I look among 11 crystals that contain aluminium for one with an effective hole mass of 0.166 mₑ, to within 0.020 mₑ. Each candidate is calculated in turn with SCAN in GPAW 26.7.0. For each candidate the band gap is already known from earlier calculations, as follows.

```
candidate            band gap (eV)
AlGa2InAs4 (P-4m2)            0.74
AlAuSe2 (I-42d)               0.47
Al2Ga2SbAs3 (P-4m2)           1.05
GaAlN2 (P3m1)                 3.33
AlGa2InP4 (P-4m2)             1.72
Al2Ga2AsP3 (Amm2)             1.67
GaAl3N4 (P-43m)               4.04
AlCuSe2 (I-42d)               1.46
Al3InSb2As2 (Pmm2)            0.70
Al2SbAs (P-4m2)               1.02
Al3As2P (I-4m2)               1.77
```

In earlier results for crystals that contain aluminium, band gaps and effective hole masses mostly rise together, a larger band gap with a larger effective hole mass. That guides which candidate I try.

1. I start with AlGa2InP4: 0.250 mₑ.
2. Since the value is too high, I pick Al2Ga2SbAs3, whose band gap is smaller at 1.05 eV. Result: 0.160 mₑ.

This is the crystal I was looking for, and the search ends after two runs.